### Search among crystals that contain nickel for a target volume per atom

Among 9 crystals that contain nickel, one with a volume per atom of 10.22 Å³, within 0.30 Å³, was sought. Candidates were calculated one after another with PBE+U in VASP 6.6.1. For all candidates, the mean atomic mass was known beforehand:

```
candidate,structure,mean atomic mass (u)
Li5Mn5Ni2O12,C2,25.78
NiAg2Se2O6,R-3m,48.03
MnFe2NiO6,P-1,32.13
Rb3K3NiO4,P6_3mc,45.13
ZnCo2Ni9O16,P-4m2,34.55
GaNiAg2F7,Imma,43.38
Rb3V2NiO8,P-3m1,38.93
Ni2Ag2OF6,Fd-3m,42.10
Sr2Mn2Ni5F18,P-1,34.09
```

For crystals that contain nickel, earlier results indicated that the volume per atom was mostly larger when the mean atomic mass was higher. Candidates were picked on that basis.

The first candidate was Rb3V2NiO8, with a calculated volume per atom of 16.83 Å³. Too high. A lower mean atomic mass was sought, and Li5Mn5Ni2O12, at 25.78 u, gave 9.35 Å³. Below target, so the search moved to a higher mean atomic mass: Sr2Mn2Ni5F18 (34.09 u) gave 12.91 Å³. The result lay above the target. The next candidate, MnFe2NiO6, had a lower mean atomic mass (32.13 u) and gave 10.26 Å³. This was the crystal sought, and the search for 10.22 Å³ ended after four runs.